Finding the biaxial strain in the (0001) plane that gives ZrHfSnSe6 (P3m1) the wanted volume per atom

The task here is to find the biaxial strain in the (0001) plane at which ZrHfSnSe6 (P3m1) has a volume per atom of 25.44 Å³, allowing 0.07 Å³ either way. The calculations use PET-OMat-S+D3(BJ) in UPET 0.3.1. For this question, I am limited to -1, 0, +1 and +2 %.

I start with a run at -1 % and obtain 24.49 Å³.

My result is too low at this point. Since stretching a crystal usually gives it more volume, the next setting should be 0 %. It gives 24.85 Å³.

A straight line through the last two runs reaches the target at about +1.6 %. The nearest setting available is +2 %, which gives 25.59 Å³.

Since the results at 0 % and +2 % fall on either side of the target, I go to +1 %, between the two, and obtain 25.24 Å³.

Neither +1 % nor +2 % gives a result within the tolerance, although the target of 25.44 Å³ lies between them and no setting is available in between. The closest is +2 % with 25.59 Å³. Interpolating linearly, I estimate that the target is reached at about +1.6 %.